**GaSe (R3m): adjusting the biaxial strain in the (0001) plane to set the mean nearest-neighbour distance**

To find the biaxial strain in the (0001) plane at which GaSe (R3m) has a mean nearest-neighbour distance of 2.490 Å (within 0.001 Å), I ran rVV10 calculations in the unnamed code. We can run the calculations at -0.75, 0, +0.75 and +1.5 % and at no other setting.

The first run, at 0 %, gives 2.496 Å. So far the value is too high. The next setting follows from the fact that stretching a crystal usually moves its atoms apart, which points to -0.75 %. Its result is 2.491 Å. This is close enough to 2.490 Å, and the search ends after two runs.